In this part I wanted to find out at which biaxial strain in the (001) plane the volume per atom of TaC (rock salt) reaches 11.127 Å³, within 0.010 Å³. To answer this I ran calculations with PBEsol in the unnamed plane-wave code. I could only run the calculations at -0.5, 0, +0.5 and +1 %.

The first calculation was at -0.5 %, and the result was 10.843 Å³.
Because stretching a crystal usually gives it more volume, and my value was too low, I tried +0.5 % next and obtained 11.034 Å³.
I drew a straight line through my last two results, which crosses the target near +0.99 %. The nearest setting available was +1 %, giving 11.130 Å³.
That is close enough to the target of 11.127 Å³, and the search ended after three runs.